### Matching a set maximum zone-centre phonon frequency without LO shift among crystals of three elements

Which of 9 crystals of three elements has a maximum zone-centre phonon frequency without LO shift of 47.88 cm⁻¹, within 10.00 cm⁻¹? The maximum zone-centre phonon frequency without LO shift is calculated with revPBE in GPAW, one candidate at a time.

Candidates and their bulk modulus, known from earlier calculations:

```
candidate         structure  bulk modulus (GPa)
LiInTe2               P-4m2                  23
Al3As2P                Imm2                  69
GaAlP2                 P3m1                  77
RbPbI3     cubic perovskite                  13
GaBP2                  P3m1                  99
Al2SbAs                P3m1                  54
InAlSb2               P-4m2                  41
TlPbI3     cubic perovskite                  13
Mg4GeSn              P4/mmm                  43
```

Guide for crystals of three elements, from earlier results: a higher bulk modulus mostly comes with a higher maximum zone-centre phonon frequency without LO shift. First: Mg4GeSn, with a maximum zone-centre phonon frequency without LO shift of 293.41 cm⁻¹. The result exceeds the target, so the search moves to a lower bulk modulus: RbPbI3 (13 GPa) yields 44.91 cm⁻¹. RbPbI3 meets the target with 44.91 cm⁻¹, after two runs.